The share of P replaced by As at which the density of Al2In2SbP3 (Amm2) reaches 4.168 g/cm³ within 0.030 g/cm³ is sought. It is determined by PET-OMAD-S calculations with UPET 0.3.1. Calculations can be carried out only at 0, 33.3, 66.7 and 100 %.

At 100 %, a value of 4.856 g/cm³ is obtained. A result above the target was obtained at the very first setting, which lay at one end of the range. Only one direction was therefore left open, and 33.3 % was run next, giving 4.415 g/cm³. Not far enough yet. The next run is made further on, at 0 %, and gives 4.170 g/cm³. Since the target is reached within the tolerance, the search is complete.

Listed below are all of the runs mentioned, in the order in which they were performed.

\begin{tabular}{lr}
\hline
share replaced (\%) & density (g/cm³) \\
\hline
100 & 4.856 \\
33.3 & 4.415 \\
0 & 4.170 \\
\hline
\end{tabular}